# Searching crystals that contain ruthenium for a chosen formation energy

Here the goal is a formation energy of -2.48 eV/atom, to within 0.09 eV/atom, and the candidates are 12 crystals that contain ruthenium. Using MACE-MPA-0 in MACE, we calculate them one at a time.

The mean nearest-neighbour distance of every candidate is known from previous calculations. Here they are:

```
candidate            mean nearest-neighbour distance (Å)
Al3Cu2Ru (Fmm2)                                   2.4371
YAl2Ru3 (P6/mmm)                                  2.6237
Sr2NbRuO6 (P4/mcc)                                2.1412
KHf2RuO6 (C2/m)                                   2.0596
HfRuSn2O6 (Fm-3m)                                 2.1738
KRu2S6 (Fd-3m)                                    2.4441
Ga2RhRu (Heusler)                                 2.6251
Ni2Pt2RuSi4 (P3m1)                                2.3592
TaRu2Ge (P4/mmm)                                  2.6666
NiRu2Si6 (Immm)                                   2.3595
BaRu3Pb2O9 (P4/mmm)                               2.1620
Al5Ni2IrRu2 (P4mm)                                2.5449
```

For crystals that contain ruthenium, earlier results show that mean nearest-neighbour distance and formation energy tend to rise together: a larger mean nearest-neighbour distance mostly means a higher formation energy. We use this to pick the next candidate.

1. Our first calculation, for NiRu2Si6, gives -0.37 eV/atom.
2. That is too high, so the next pick has a smaller mean nearest-neighbour distance: Sr2NbRuO6, at 2.1412 Å. It gives -2.50 eV/atom.

That settles it: this crystal is the one we were after.